The question here is the thickness of a film with (100) faces at which Cd3SeS2 (Imm2) attains a minimum direct gap of 2.2 eV, within 0.1 eV, and it is answered by calculations with PBEsol in GPAW 26.7.0. The structures used here had been relaxed beforehand with r2SCAN. Runs could be performed at 4.2, 6.3, 8.4 and 10.4 Å and at no other settings.

To begin with, a run at 8.4 Å gives 1.6 eV.
The value falls short of the target, and with only one run the direction is unknown. A second run at 4.2 Å gives 2.2 eV.
Since this is within the tolerance of the target value, the search was complete after two runs.